# Screening crystals of space group I-42m for a chosen band gap

Among 11 crystals of space group I-42m, find one with a band gap of 0.89 eV (tolerance 0.10 eV). Calculations: PBEsol in Quantum ESPRESSO, one candidate per run.

Previous calculations provide the formation energy for each candidate, listed below.

```
candidate     formation energy (eV/atom)
MgAu2GeSe4                         -0.30
ZrAl2PbO6                          -2.65
HfAl2PbO6                          -2.66
Ag2HgSiTe4                         -0.04
Mg2Sc2GaInC4                        0.51
K3AsS4                             -0.77
ScZr2CuO6                          -2.70
ScZr2AuO6                          -2.65
Zr3TiO8                            -3.43
Zr3HfS8                            -1.42
NaScRu2O6                          -1.65
```

For crystals of space group I-42m, previous calculations show formation energy and band gap mostly moving in opposite directions: a higher formation energy, a smaller band gap. The choice follows from that.

1. Starting with MgAu2GeSe4: 0.00 eV.
2. Fell short. Next, Zr3HfS8, whose formation energy is lower at -1.42 eV/atom, gives 0.83 eV.

So this one matches 0.89 eV, and the search ends here.